This section seeks the pressure at which Na2Te (antifluorite) attains a band gap of 2.48 eV, to within 0.05 eV, using PBEsol as implemented in the unnamed code. Calculations are available only at -2, -1, 0, 0.3, 0.7, 1.5, 3, 5, 7.5 and 10 GPa, so the answer can be given only in terms of these settings.

Starting at 0.3 GPa, the first run returns 2.06 eV.

The value lies below the target, but one run alone cannot show which way to go, and a second run at 5 GPa therefore follows. It gives 2.51 eV.

With this value inside the tolerance, the search is complete, having taken two runs in total.

Between the runs already made, the value of exactly 2.48 eV would be reached at roughly 4.687 GPa, according to an interpolation.